**Nb3Sn (Cu3Au type): adjusting pressure to reach a set volume per atom**

At what pressure does Nb3Sn (Cu3Au type) have a volume per atom of 18.69 Å³, within 0.03 Å³? r2SCAN runs in GPAW are used to find out. The available settings are 0, 1.5, 3 and 6 GPa, and nothing in between can be run.

Starting at 1.5 GPa yields 18.52 Å³. The value so far is too low. Since pressure lowers the volume per atom, the next setting is 0 GPa. It gives 18.69 Å³. That meets the target: 0 GPa, with 18.69 Å³, after two runs.